Let me now determine at which strain along [001] under uniaxial stress the band gap of GaInAsP (Pmm2) equals 0.339 eV to within 0.006 eV. I calculate it with PBEsol, running Quantum ESPRESSO 7.5. I can only run the calculation at -3.6, -2.4, -1.2 and 0 %, so I will restrict the search to these settings.

My first calculation is at 0 %. It gives 0.256 eV. Since the first run sat at the edge of the range and fell short, I can only move in one direction. I take -2.4 % and obtain 0.336 eV. The result lies within the tolerance of the target, so I am done after two runs.